The aim here is to find the strain along [001] under uniaxial stress that gives TiVO4 (I-4m2) a transverse strain of -0.30 %, within 0.03 %. All runs use PBE, in Quantum ESPRESSO. The available runs are limited to -1, -0.5, +0.5 and +1 %.

A first run is made at +0.5 %. The result is -0.14 %.

So far the value is too high. It is known that a crystal that is stretched in one direction usually shrinks across it. The search therefore moves to +1 %, which gives -0.28 %. The result is close enough to the target. The search took two runs.